The aim is a crystal among 9 crystals that contain sulfur whose effective electron mass is 0.652 mₑ, within 0.030 mₑ. The effective electron mass is obtained with rSCAN in VASP 6.6.1 for one candidate after another. Before these calculations, all structures had been relaxed with PBE. Below is the band gap of each candidate, taken from earlier calculations.

```
candidate,structure,band gap (eV)
Li4GeS3O,Cmc2_1,2.18
ZnCdSeS,Cm,1.45
Li4GeS4,Cmcm,2.37
Cd4HgTe3S2,Cm,0.46
CdPbSeS,Cm,1.52
Nb2S5,Pbam,0.43
HgPb2S3,P-3m1,0.31
Li8Ge2SO7,Pm,3.34
NaS2N,Imm2,0.60
```

For crystals that contain sulfur, earlier results link the band gap to the effective electron mass: where the band gap is larger, the effective electron mass is mostly larger. The choice of candidates follows this.

ZnCdSeS comes first and gives an effective electron mass of 0.134 mₑ.

The target lies above this value, so Li4GeS4, at a larger band gap of 2.37 eV, is calculated next: 0.663 mₑ.

The crystal matches the target of 0.652 mₑ. The search ends after two runs.